Using PBE in ABINIT 10.8.3, we search for the pressure at which the minimum direct gap of LiI (rock salt) equals 4.75 eV, give or take 0.03 eV. Since calculations could be done at 0, 1, 2, 3 and 4 GPa only, the question must be answered among these values.

At 0 GPa, the starting point, the result is 4.25 eV. The first run used a setting at the end of the available range, and its result was too low. Only settings on one side therefore remain, and the next to try is 2 GPa, which gives 4.60 eV. A linear estimate based on the last two results gives about 2.9 GPa. The closest setting available is 3 GPa, and there the result is 4.75 eV. Since this is within the tolerance of the target value, the search is complete after three runs.

The complete sequence of runs is set out in the following table.

```
pressure (GPa)	minimum direct gap (eV)
0	4.25
2	4.60
3	4.75
```